The lattice parameter c of WMoP2Br2 (P-6m2) was calculated with Quantum ESPRESSO 7.5 at the rev-vdW-DF2 level for several values of the pressure, until a value of 12.3517 Å was reached within 0.0080 Å. No runs are possible at settings other than 0, 0.5, 1 and 1.5 GPa.

A value of 12.4177 Å resulted from the initial run at 0 GPa. The value obtained so far was too high. Since pressure usually shortens the lattice parameters, the search moved to 1 GPa, which gave 12.3376 Å. As the results at 0 GPa and 1 GPa enclose the target, the next calculation was carried out at 0.5 GPa, which gave 12.3762 Å. The search ends without a suitable setting. The target of 12.3517 Å lies between the results for the neighbouring settings 0.5 GPa and 1 GPa, but neither of them is within the tolerance. The closest result, 12.3376 Å, is obtained with 1 GPa. Linear interpolation between the two results places the target at approximately 0.82 GPa.